**Selection of a crystal by effective hole mass from crystals of four elements**

The task was to identify which of 10 crystals of four elements has an effective hole mass of 0.600 mₑ within 0.050 mₑ. The effective hole mass was computed successively for individual candidates with GLLB-SC in GPAW 26.7.0. Structural relaxation had been carried out beforehand using rev-vdW-DF2. Values of the minimum direct gap from earlier calculations are collected for all candidates in the following table.

```json
[
  {"candidate": "GeBi2Sb2Te7", "structure": "P3m1", "minimum direct gap (eV)": 0.56},
  {"candidate": "ZrPtSe2S2", "structure": "Pm", "minimum direct gap (eV)": 0.98},
  {"candidate": "PbBi2Sb2Te7", "structure": "P3m1", "minimum direct gap (eV)": 0.52},
  {"candidate": "CdGeSn2O4", "structure": "Cm", "minimum direct gap (eV)": 2.37},
  {"candidate": "Ge3PbSe2S2", "structure": "Imm2", "minimum direct gap (eV)": 0.71},
  {"candidate": "WMoTeSe3", "structure": "P3m1", "minimum direct gap (eV)": 1.13},
  {"candidate": "FeTe2C2N2", "structure": "C2/m", "minimum direct gap (eV)": 1.70},
  {"candidate": "HfSn2SeS5", "structure": "P3m1", "minimum direct gap (eV)": 1.98},
  {"candidate": "Al2B3PN4", "structure": "Cm", "minimum direct gap (eV)": 1.62},
  {"candidate": "SnBi2Sb2Te7", "structure": "P3m1", "minimum direct gap (eV)": 0.44}
]
```

Earlier results for crystals of four elements show that those with a larger minimum direct gap mostly have a larger effective hole mass. This trend was used to guide the choice among the candidates. For PbBi2Sb2Te7, the first candidate, the calculation yields 0.086 mₑ. As the result falls short of the target, we turned to a crystal with a larger minimum direct gap, namely WMoTeSe3 (1.13 eV), which yields 1.218 mₑ. A straight line through the two most recent results meets the target at a minimum direct gap near 0.80 eV. The nearest remaining candidate, Ge3PbSe2S2 with 0.71 eV, gives 0.133 mₑ. Fitting a straight line to the last two points, the target corresponds to a minimum direct gap near 0.89 eV. ZrPtSe2S2, at 0.98 eV, is the nearest candidate left and yields 0.613 mₑ. As this value matches the target within the tolerance, the search ends with this crystal, after four runs in total.